Which strain along [11-20] under uniaxial stress gives the wanted volume per atom for BaSrO2 (P-6m2)

This search looks for the strain along [11-20] under uniaxial stress that gives BaSrO2 (P-6m2) a volume per atom of 18.99 Å³. The tolerance is 0.02 Å³. Each run uses rigid-ion Morse in LAMMPS. The search is limited to -2, -1, 0, +1 and +2 %. Runs cannot be made at any other setting.

The search starts at 0 %. The result is 18.92 Å³. So far the result is too low. Since stretching a crystal usually gives it more volume, the search moves to +2 %. That run gives 19.07 Å³.

A linear estimate from the last two runs points to about +0.9 %. The closest setting that can be used is +1 %. The result there is 19.00 Å³. That is close enough to 18.99 Å³. No further runs are needed.